The pressure required for a set lattice parameter c in HfS2 (CdI2 type)

For HfS2 (CdI2 type), the lattice parameter c depends on the pressure. Using HSE06+D3 in VASP 6.6.1, we search for the pressure that gives 5.47 Å, within 0.04 Å. Consider only 0, 2, 4 and 8 GPa, since runs at any other setting are not possible here.

We begin at 2 GPa and obtain 5.73 Å. With the value too high, the next setting is chosen on the side indicated by the fact that pressure usually shortens the lattice parameters. This is 8 GPa, and the result is 5.40 Å. Since the target falls between the values at 2 GPa and 8 GPa, we try 4 GPa, which lies in between, and obtain 5.58 Å. The target 5.47 Å is bracketed by the adjacent settings 4 GPa and 8 GPa, but no setting gives a result within the tolerance. Of the two, 8 GPa is closer, at 5.40 Å. A linear estimate places the target at about 6.4 GPa.

The following table lists each run in turn, from first to last.

| pressure (GPa) | c (Å) |
|---|---|
| 2 | 5.73 |
| 8 | 5.40 |
| 4 | 5.58 |